Take Zr (hcp). Which biaxial strain in the (0001) plane gives it a product of resistivity and mean free path of 12.36 ×10⁻¹⁶ Ω m², to within 0.08 ×10⁻¹⁶ Ω m²? We'll find out by running PBEsol in the unnamed plane-wave code. We can't pick any setting we like. We can run at -1, 0, +1 and +2 %, and only there.

We start at +2 %. That gives 13.47 ×10⁻¹⁶ Ω m². Too high at the extreme setting. So we can drop that end and look only the other way. +1 % is next. The result is 12.94 ×10⁻¹⁶ Ω m². Draw a straight line through the last two runs. It hits the target at about -0.1 %. The nearest setting we can use is 0 %. There we get 12.40 ×10⁻¹⁶ Ω m². That is within the tolerance. We stop here.